To find which of 13 crystals of four elements reaches a density of states near the Fermi level of 0.219 states/eV per atom to within 0.010 states/eV per atom, candidates were calculated in turn using LDA+SOC as implemented in GPAW. The atomic positions and cell shapes had been optimized beforehand with rev-vdW-DF2.

For all candidates, the mean atomic mass is known beforehand, as shown below.

| candidate | mean atomic mass (u) |
|---|---|
| GaInSbCl (P3m1) | 85.4 |
| GaBAsN (P3m1) | 42.4 |
| ReWTeSe3 (P3m1) | 122.4 |
| In2B2AsN3 (P-6m2) | 46.0 |
| LiTaAuBr6 (R3) | 96.0 |
| GaGe2SbTe5 (P3m1) | 108.3 |
| TaMoTe2Se2 (P-6m2) | 115.0 |
| TaWTe3S (P3m1) | 129.9 |
| TaMoTe3S (P3m1) | 115.3 |
| Al2CuGeSe5 (P3m1) | 65.0 |
| LiTaAuCl6 (R3) | 66.4 |
| NbWSe3S (P3m1) | 91.0 |
| NbReSe3S (P3m1) | 91.3 |

In earlier results for crystals of four elements, the mean atomic mass and the density of states near the Fermi level mostly rise together, and this relation guided which candidate came next.

The first candidate is TaWTe3S, whose density of states near the Fermi level comes out as 0.579 states/eV per atom.

The value being too high, the search turns to LiTaAuCl6, which has a lower mean atomic mass (66.4 u). Its calculated value is 0.617 states/eV per atom.

For LiTaAuCl6, the value went in the opposite direction to that expected, so the mean atomic mass alone does not determine the outcome. Since the value exceeds the target, the next candidate is GaBAsN, whose mean atomic mass is lower at 42.4 u. Its result is 0.214 states/eV per atom.

Its result meets the target of 0.219 states/eV per atom within the tolerance, which identifies it as the crystal sought.